# Search among crystals that contain nitrogen for a target Young's modulus

This search looks among 9 crystals that contain nitrogen for a Young's modulus of 127.4 GPa, within 8.0 GPa, calculating one candidate at a time with SevenNet-l3i5 in SevenNet.

For the candidates, earlier calculations provide the volume per atom listed here.

```
candidate	structure	volume per atom (Å³)
HfTiN2	P-6m2	10.6
HfMoCN	P4/mmm	11.4
AlB2N3	Imm2	7.4
HfMo2N3	P-3m1	10.9
CrWCN	P3m1	9.5
WMoN2	Pmc2_1	10.4
BaCNClO	P2_1/m	20.3
Zr2HfCrN4	R3m	11.3
Ge5SnN8	Pm	13.4
```

Among crystals that contain nitrogen, a larger volume per atom has mostly gone with a lower Young's modulus in earlier results. The search uses this as a guide.

First, CrWCN is calculated, giving 337.1 GPa.

Ge5SnN8 follows, as its volume per atom of 13.4 Å³ is larger and the last result was too high. The result is 159.7 GPa.

Too high. Next comes BaCNClO, whose volume per atom is larger at 20.3 Å³, and it gives 35.4 GPa.

After three runs, no crystal matching the target of 127.4 GPa was found. The results and the search rule place the required volume per atom between 13.4 Å³ and 20.3 Å³. No remaining candidate lies in this interval. Closest so far: Ge5SnN8, with 159.7 GPa.